Exercise: search 8 crystals of space group P2_1 for a band gap of 5.75 eV. The tolerance is 0.10 eV. We calculate one candidate at a time with PBE in the unnamed code.

We already have the mean atomic mass for each crystal. It is shown in the table.

```json
[
  {"candidate": "BeCdS4", "mean atomic mass (u)": 42},
  {"candidate": "MgO", "mean atomic mass (u)": 20},
  {"candidate": "Hf2O3", "mean atomic mass (u)": 81},
  {"candidate": "Bi2Te2O", "mean atomic mass (u)": 138},
  {"candidate": "C", "mean atomic mass (u)": 12},
  {"candidate": "BeH2", "mean atomic mass (u)": 4},
  {"candidate": "Sc2NF3", "mean atomic mass (u)": 27},
  {"candidate": "HfO2", "mean atomic mass (u)": 70}
]
```

We can use a trend found in earlier results for crystals of space group P2_1. In these crystals, the band gap is mostly smaller where the mean atomic mass is higher. That guides our choice.

The search begins with Hf2O3, which gives 0.00 eV.

The last result lies below the target. We pick BeH2, since its mean atomic mass of 4 u is lower. Its result is 5.78 eV.

That is close enough to 5.75 eV. This crystal is our answer.